### Crystals of space group R-3m that contain oxygen: selection by band gap

Sought: a crystal, out of 10 crystals of space group R-3m that contain oxygen, whose band gap is within 0.100 eV of 1.025 eV. Method: PBEsol. Program: VASP 6.6.1. One candidate per run. For each candidate, the formation energy from earlier calculations is as follows.

| candidate | formation energy (eV/atom) |
|---|---|
| PtGeO2 | -0.73 |
| Pb3P2O8 | -1.96 |
| Sc3Zn2AlO8 | -2.90 |
| Sr3Ta2O8 | -3.02 |
| AlInO2 | -2.07 |
| Ca3Mn2O8 | -2.34 |
| Ba3Mn2O8 | -2.42 |
| PtSnO2 | -0.70 |
| Li4Mn3NiO8 | -1.81 |
| Ti2CO | -1.90 |

Among crystals of space group R-3m that contain oxygen, a higher formation energy mostly goes with a smaller band gap, according to earlier results. The choice of the next candidate follows this trend.

Starting with PtGeO2 gives 0.000 eV. Below target, so the next choice is Li4Mn3NiO8, with a lower formation energy of -1.81 eV/atom. It yields 0.000 eV. The value is below the target. The next candidate, Ca3Mn2O8, has a lower formation energy (-2.34 eV/atom) and gives 0.794 eV. A straight line through the previous two results gives a formation energy of about -2.49 eV/atom for the target. Next is Ba3Mn2O8 (-2.42 eV/atom), the nearest remaining, with 0.968 eV. This crystal satisfies the tolerance for the target value 1.025 eV, which ends the search after four runs.